We looked for a crystal among 8 crystals with the zinc-blende structure whose band gap is 5.889 eV, with a tolerance of 0.200 eV. Each candidate was calculated in turn with LDA in ABINIT 10.8.3.

Here are the formation energies of all the candidates, as found in earlier calculations.

```
candidate,formation energy (eV/atom)
BN,-1.6106
SnC,0.7781
SiC,-0.2979
LiCl,-2.0035
NbN,-1.0615
TaN,-1.0619
AlN,-1.7604
BiSb,0.3353
```

To pick candidates, we used a trend from earlier results for crystals with the zinc-blende structure. There, a higher formation energy mostly comes with a smaller band gap. For AlN, our first candidate, we get a band gap of 3.265 eV. The value is below the target, so we picked LiCl, which has a lower formation energy (-2.0035 eV/atom). Its result is 5.914 eV. That is close enough, so this is the one.